# Pressure needed for a given mean nearest-neighbour distance in Li2Te (antifluorite)

At what pressure is the mean nearest-neighbour distance of Li2Te (antifluorite) equal to 2.801 Å, within 0.003 Å? PET-OMat-S calculations in UPET 0.3.1 give the answer. The search is limited to 0, 0.5, 1 and 2 GPa, as runs at other settings are not possible.

First run: 0 GPa, result 2.819 Å. So far the result is too high. Because pressure usually brings the atoms closer together, the search moves to 1 GPa, which gives 2.786 Å. A straight line through the two latest runs points to about 0.55 GPa. The run at 0.5 GPa, closest to it, gives 2.801 Å. This meets the target of 2.801 Å within the tolerance, and the search ends after three runs.